### Control of the minimum direct gap of ScTaPb2O6 (P4/mmm) through the pressure

At what pressure does the minimum direct gap of ScTaPb2O6 (P4/mmm) come to 1.74 eV, within 0.01 eV? Calculations with PBEsol in VASP 6.6.1 provide the answer. Only a fixed set of settings could be run, namely 0, 4, 8 and 16 GPa.

My first calculation was made at 0 GPa and gave 1.97 eV. Since the first result, taken at the outermost setting, was too high, only one direction was left to explore. The next run used 8 GPa and returned 1.85 eV.

The last two runs, joined by a straight line, point to about 15.3 GPa. I therefore calculated at 16 GPa and obtained 1.74 eV. With this value inside the tolerance, I ended the search, having made three runs.